### Exercise: setting the band gap of ZrHfSe4 (Pc) by changing the biaxial strain in the (010) plane

Using PBE in Quantum ESPRESSO, we search for the biaxial strain in the (010) plane at which the band gap of ZrHfSe4 (Pc) equals 0.55 eV within 0.01 eV. Keep in mind that runs exist for -2, -1, 0, +1 and +2 % only.

Starting at +1 %, we obtain 0.80 eV.

The result is too high, but a single run cannot tell us which way to move. A second run at +2 % gives 0.81 eV.

Going this way made things worse. On the other side, at 0 %, the result is 0.72 eV.

The result moved the right way without reaching the target. A run further on, at -1 %, gives 0.65 eV.

Fitting a straight line through the last two runs gives about -2.4 % for the target. The next run is therefore at -2 %, the nearest available setting, and gives 0.55 eV.

That meets the target of 0.55 eV within the tolerance, and the search ends.